## Finding the pressure at which SnSiO4 (C2) has the lattice parameter a we want

Which pressure brings the lattice parameter a of SnSiO4 (C2) to 5.37 Å? We accept anything within 0.03 Å. To find out, we run SevenNet-l3i5 in SevenNet 0.13.0. Nothing between the listed points is computed. The available settings are 0, 1.5, 3 and 4.5 GPa.

We start at 1.5 GPa. The result is 5.15 Å.

The value came out too low. What we know is that pressure usually shortens the lattice parameters. So 0 GPa is the sensible next step. It gives 5.38 Å.

This is close enough to 5.37 Å. We are done, after two runs.

For exactly 5.37 Å, interpolation between the runs points to about 0.07 GPa.